Task: among 9 crystals of space group R-3m, find one with a band gap of 2.227 eV ± 0.100 eV. Each candidate is calculated separately with WC in ABINIT. Earlier calculations give the following mean nearest-neighbour distances for the candidates.

```
candidate	mean nearest-neighbour distance (Å)
IrRu	2.693
LiScS2	2.574
B6As	1.781
MgAl	2.975
RbScS2	2.755
TiMo	2.664
BaHgF4	2.445
B6P	1.761
BaCdF4	2.385
```

The mean nearest-neighbour distance serves as a guide here, since earlier results for crystals of space group R-3m show that a larger mean nearest-neighbour distance mostly comes with a smaller band gap.

The calculation for RbScS2, the first candidate, yields 1.629 eV.

Below the target. Next is LiScS2, whose mean nearest-neighbour distance is smaller at 2.574 Å, with a result of 1.347 eV.

LiScS2 gives a result further from the target than its mean nearest-neighbour distance would suggest. The mean nearest-neighbour distance is not all that counts, and the search goes on. Since that is too low, BaHgF4, with a smaller mean nearest-neighbour distance of 2.445 Å, is next. Result: 2.250 eV.

It meets the target 2.227 eV, and the search ends with this crystal.